Setting the lattice parameter a of In2AsP (Cm) by varying the share of In replaced by Al

Which share of In replaced by Al gives In2AsP (Cm) a lattice parameter a of 4.18 Å, within 0.01 Å? We address this with PET-OMAD-S+D3(BJ) calculations in UPET. Calculations are available only at 0, 25, 62.5, 75 and 100 %.

We start at 25 %. This gives 4.12 Å. The first value is too low. To learn which way to move, we run at 75 %. This gives 3.97 Å.

Fitting a straight line to the last two points gives roughly 5 %. The nearest setting we can use is 0 %. It returns 4.19 Å. It matches 4.18 Å within the tolerance. The search ends after three runs.